Fermi velocity of CuIr (WC type) as a function of biaxial strain in the (0001) plane

The task is to determine the biaxial strain in the (0001) plane at which the Fermi velocity of CuIr (WC type) reaches 2.92 ×10⁵ m/s, within 0.01 ×10⁵ m/s. This is addressed by calculations with PBEsol in Elk 10.4.9. Calculations are available only at the following settings: 0, +0.75, +1.5 and +2.25 %.

The first run, at +1.5 %, gives 2.83 ×10⁵ m/s. The value is too low, and one run alone does not indicate the direction of change. A second run at 0 % gives 3.01 ×10⁵ m/s. Drawing a straight line through the two most recent results gives an estimate of about +0.75 %. At +0.75 %, the nearest setting available, the value is 2.92 ×10⁵ m/s. The result is close enough to the target, and the search stops after three runs.